**A search of crystals of four elements for a given density**

Goal: a density of 4.00 g/cm³, within 0.10 g/cm³, among 11 crystals of four elements. Candidates are run singly with PET-MAD-S 1.6 in UPET. The candidates, with their known mean atomic mass:

```
candidate   structure  mean atomic mass (u)
Cd5Hg3SeS7       P3m1                  91.7
HfSi2Ge3N8         Pm                  40.3
Ti4InSnC2       P-6m2                  56.1
SrCaTi2O6       I-42m                  31.9
SrCaCu2P2       P-3m1                  52.8
Ba2Zr3PbO9     P4/mmm                  60.0
Al6GaAs6N          Cm                  49.7
CsKH2F4          I422                  31.3
Al3GaP2N6        P3m1                  24.7
BaLaAl2Ge2       Pmm2                  79.2
BaHfGe2Cl          Cc                  99.3
```

In earlier results for crystals of four elements, the mean atomic mass and the density mostly rise together. A candidate with a higher mean atomic mass is therefore expected to have a higher density.

The first candidate is Ba2Zr3PbO9, with a density of 6.78 g/cm³. To bring the value down, Al3GaP2N6 (mean atomic mass 24.7 u, so lower) is tried: 3.79 g/cm³. The last two results, joined by a straight line, point to a mean atomic mass of about 27.2 u. Next is CsKH2F4 (31.3 u): 3.21 g/cm³. CsKH2F4 does not follow the rule of thumb. Its result moved away from the target, so mean atomic mass alone does not decide. To raise the value, Al6GaAs6N (mean atomic mass 49.7 u, so higher) is tried: 4.00 g/cm³. This is close enough to 4.00 g/cm³. The crystal sought has been found after four runs.